**Finding the share of Sn replaced by Ge at which Sn (I4_1/amd) has the required lattice parameter a**

This section looks for the share of Sn replaced by Ge at which the lattice parameter a of Sn (I4_1/amd) is 5.68 Å, within 0.04 Å. All runs use PBEsol in Quantum ESPRESSO. Calculations can be carried out only at the following settings: 0, 25, 50, 75 and 100 %.

The first run, at 100 %, gives 5.12 Å.

With the first run at the end of the available range and its result too low, all remaining candidates lie on one side. 50 % is tried next and gives 5.46 Å.

From a linear estimate through the last two runs, the target lies near 18 %. The run at 25 %, the closest available, gives 5.65 Å.

This meets the target of 5.68 Å within the tolerance, and no further runs are needed after three runs.

In order of execution, the runs discussed so far are summarized below.

| share replaced (%) | a (Å) |
|---|---|
| 100 | 5.12 |
| 50 | 5.46 |
| 25 | 5.65 |